## A search among strontium-doped crystals that contain oxygen for a crystal with a given change in volume per atom

This search looks among 15 strontium-doped crystals that contain oxygen for one whose change in volume per atom is 3.50 % within 0.20 %, calculating candidates one by one with r2SCAN in VASP 6.6.1.

Earlier calculations provide the distance to the site's neighbours for every candidate, as summarised below.

```
candidate,crystal structure,defect,mean distance to neighbours (Å)
YClO,P4/nmm,"Sr-doped, cell of 24 atoms",2.4949
CsRbSb2O6,Fm-3m,"Sr-doped, cell of 40 atoms",2.7877
Ba2H3NO6,P-62m,"Sr-doped, cell of 24 atoms",2.8158
BaO2,I4/mmm,"Sr-doped, cell of 24 atoms",2.6920
LaY2AlO6,R3,"Sr-doped, cell of 30 atoms",2.4984
MgO,rock salt,"Sr-doped, cell of 54 atoms",2.2993
KNO3,R3m,"Sr-doped, cell of 35 atoms",2.6571
LaCeO2,R-3m,"Sr-doped, cell of 28 atoms",2.5470
LaTi2O6,I-42m,"Sr-doped, cell of 36 atoms",2.7958
PbTiO3,P4mm,"Sr-doped, cell of 40 atoms",2.6755
LaNbO4,I4_1/a,"Sr-doped, cell of 24 atoms",2.5684
Sc2Si2O7,C2/m,"Sr-doped, cell of 33 atoms",2.5266
InGaZnO4,R3m,"Sr-doped, cell of 28 atoms",2.4287
La2O3,P-3m1,"Sr-doped, cell of 30 atoms",2.6264
LaCrO3,R-3c,"Sr-doped, cell of 40 atoms",2.6998
```

Previous results for strontium-doped crystals that contain oxygen suggest that their change in volume per atom mostly falls as the distance to the site's neighbours rises, being smaller where the distance to the site's neighbours is larger. This relation guided which candidates were tried.

The first candidate is Sr-doped CsRbSb2O6, whose change in volume per atom comes out as 0.58 %. Since the result lies below the target, we turn to a crystal with a smaller distance to the site's neighbours, namely Sr-doped LaNbO4 (2.5684 Å), which yields 0.74 %. To raise the result, we choose a crystal with a smaller distance to the site's neighbours, Sr-doped InGaZnO4 at 2.4287 Å, which gives 2.90 %. With the result too low, the search moves to Sr-doped MgO, whose distance to the site's neighbours of 2.2993 Å is smaller, and obtains 3.61 %. The search thus ends with this crystal as the one that was sought.